The task is to find the biaxial strain in the (001) plane that brings the density of ZrTa2Mo3C6 (P2/m) to 10.178 g/cm³, within 0.010 g/cm³. Each run uses PET-MAD-S 1.6 in UPET. Only the settings 0, +0.8, +1.6 and +2.4 % are available for this search.

The first run, at +1.6 %, gives 10.099 g/cm³. The current value is too low. It is known that stretching a crystal usually lowers its density. This points the search to +0.8 %, and the run there gives 10.175 g/cm³. This lies within the tolerance, so the search stops here.